Matching a target mean nearest-neighbour distance among crystals of three elements

We search 9 crystals of three elements for one with a mean nearest-neighbour distance of 2.723 Å within 0.020 Å, calculating the mean nearest-neighbour distance with optB88-vdW in VASP for one candidate at a time. Each candidate's mean atomic mass, known in advance, appears in the table below.

```json
[
  {"candidate": "Y3InC (Pm-3m)", "mean atomic mass (u)": 79},
  {"candidate": "In2CdO4 (spinel)", "mean atomic mass (u)": 58},
  {"candidate": "CoSbS (Pmn2_1)", "mean atomic mass (u)": 71},
  {"candidate": "LuAgF4 (R-3m)", "mean atomic mass (u)": 60},
  {"candidate": "KMnF3 (cubic perovskite)", "mean atomic mass (u)": 30},
  {"candidate": "Mg2AuAs (Heusler)", "mean atomic mass (u)": 80},
  {"candidate": "NiCu2Pb (Heusler)", "mean atomic mass (u)": 98},
  {"candidate": "TaNbRu2 (P4/mmm)", "mean atomic mass (u)": 119},
  {"candidate": "AlCuTe2 (R3m)", "mean atomic mass (u)": 86}
]
```

The choice follows a trend from earlier results for crystals of three elements: those with a higher mean atomic mass mostly show a larger mean nearest-neighbour distance. The search begins with CoSbS, which yields 2.361 Å. Being below the target, this points to a crystal with a higher mean atomic mass, and NiCu2Pb, at 98 u, yields 2.700 Å. To bring the value up, we select TaNbRu2, whose mean atomic mass of 119 u is higher, and obtain 2.724 Å. With this result, the search finds the crystal that matches the target of 2.723 Å.